## Finding the biaxial strain in the (010) plane that gives MgCdW2O6 (Pmn2_1) a chosen mean nearest-neighbour distance

Which biaxial strain in the (010) plane gives MgCdW2O6 (Pmn2_1) a mean nearest-neighbour distance of 1.9919 Å, within 0.0010 Å? To find out, we calculate the mean nearest-neighbour distance with PET-OMAD-S in UPET at several settings. We can carry out runs at -3.6, -2.4, -1.2 and 0 % and at no other settings.

We begin at 0 % and obtain 2.0173 Å. So far the value is too high. Physics gives a clear hint here: stretching a crystal usually moves its atoms apart. Following that hint, we move to −2.4 % and obtain 1.9991 Å. The last two points, joined by a straight line, reach the target at about −3.3 %. At −3.6 %, the nearest setting, the result is 1.9918 Å. This is within the tolerance, and the search ends here after three runs.